Goal: find which of 11 films with (100) faces that contain oxygen has an electron affinity of 1.9 eV, within 0.2 eV. The electron affinity is calculated for one candidate at a time with r2SCAN in VASP. Known band gap of the candidates, taken from earlier calculations:

```
candidate       crystal structure    film  band gap (eV)
LaClO(100)                 P4/nmm  12.4 Å          4.601
MgBi2O6(100)             P4_2/mnm   7.3 Å          1.137
CaLi2SiO4(100)              I-42m   5.0 Å          4.037
RbO(100)                     Immm   4.2 Å          1.434
ZnSn2O3(100)                 C2/m   4.4 Å          0.954
PbO2(100)                  rutile   5.0 Å          1.126
CaSO4(100)                   Cmcm   7.0 Å          6.476
ZrSeO(100)                 P4/nmm   5.5 Å          1.152
BaZrO3(100)                I4/mcm   9.0 Å          4.073
K2HBrO(100)                P2_1/m   6.3 Å          3.980
SrBiIO2(100)                 Cmcm  11.7 Å          2.026
```

Guide for the choice: in earlier results for films with (100) faces that contain oxygen, band gap and electron affinity mostly move in opposite directions, a larger band gap with a smaller electron affinity.

1. Starting with LaClO(100): 1.3 eV.
2. To raise the result, the next crystal has a smaller band gap: BaZrO3(100), at 4.073 eV. Its calculation gives 2.0 eV.

The search ends here, with this crystal as the answer.